The maximum zone-centre phonon frequency without LO shift of crystals of space group P6_3/mmc: locating a match

We look for a crystal with a maximum zone-centre phonon frequency without LO shift of 392.54 cm⁻¹ within 20.00 cm⁻¹ among 14 crystals of space group P6_3/mmc. Each candidate gets its own MACE-MPA-0 calculation in MACE.

The table below lists the mean nearest-neighbour distance for each candidate, taken from earlier calculations.

| candidate | mean nearest-neighbour distance (Å) |
|---|---|
| Ta2Ga | 2.697 |
| VBeN2 | 1.945 |
| HfP | 2.585 |
| LaZnRu2 | 2.760 |
| Ti3Al | 2.829 |
| Zr2InSi | 2.743 |
| LiAgGe | 2.711 |
| NiMoP2 | 2.331 |
| InGe2N | 2.469 |
| CsTaCl3 | 2.755 |
| CoCuSn | 2.558 |
| V2InN | 2.224 |
| MnFeSi | 2.358 |
| TaB2 | 1.959 |

To choose candidates, we use a trend from earlier results: among crystals of space group P6_3/mmc, a larger mean nearest-neighbour distance mostly comes with a lower maximum zone-centre phonon frequency without LO shift.

MnFeSi comes first. Its maximum zone-centre phonon frequency without LO shift is 330.66 cm⁻¹.

That is too low, so we take a crystal with a smaller mean nearest-neighbour distance: V2InN, with 2.224 Å. It gives 392.45 cm⁻¹.

The result satisfies the target 392.54 cm⁻¹, so the search ends here. It takes two runs.